**Finding a crystal with a wanted Young's modulus among crystals that contain vanadium**

Which of 15 crystals that contain vanadium has a Young's modulus of 132 GPa, within 20 GPa? We calculate the Young's modulus for one candidate at a time with PBEsol in Quantum ESPRESSO 7.5.

We already know the formation energies from earlier calculations. They are:

| candidate | structure | formation energy (eV/atom) |
|---|---|---|
| ZrVC2 | P4/mmm | −0.511 |
| VSiGe | I4mm | −0.345 |
| V3Au | Pm-3n | −0.084 |
| Ti2VCN2 | I4/mmm | −1.465 |
| YVO4 | I4_1/amd | −3.117 |
| Li2VSbO6 | R-3 | −1.975 |
| NbV3 | Fm-3m | 0.052 |
| TiV2B6 | R-3m | −0.903 |
| ZrVC2 | R3m | 0.029 |
| TiVN | P4/nmm | −1.357 |
| TiVAs | P4/nmm | −0.460 |
| ScV2BrN2 | P-6m2 | −1.096 |
| Ta2VN3 | R32 | −1.356 |
| Nb3V | Pmma | 0.041 |
| VMo | CsCl type | −0.130 |

In crystals that contain vanadium, a higher formation energy tends to come with a lower Young's modulus. Earlier results show this, and it steers the next pick.

1. TiVAs is tried first. Its Young's modulus is 191 GPa.
2. That is too high. So we take a crystal with a higher formation energy: VMo, at −0.130 eV/atom. It gives 210 GPa.
3. VMo breaks the rule, since its result moved away from the target. The formation energy alone does not decide. We continue. We need to come down, so we choose NbV3, whose formation energy is higher, at 0.052 eV/atom. This gives 82 GPa.
4. Since the value is too low, the next candidate has a lower formation energy. That is V3Au, with −0.084 eV/atom. Its result is 203 GPa.
5. Since the value is too high, the next candidate has a higher formation energy. That is Nb3V, with 0.041 eV/atom. Its result is 98 GPa.
6. The value is too low. Next comes ZrVC2 (R3m), whose formation energy is lower, at 0.029 eV/atom. It gives 132 GPa.

This crystal fits. No further candidate is needed.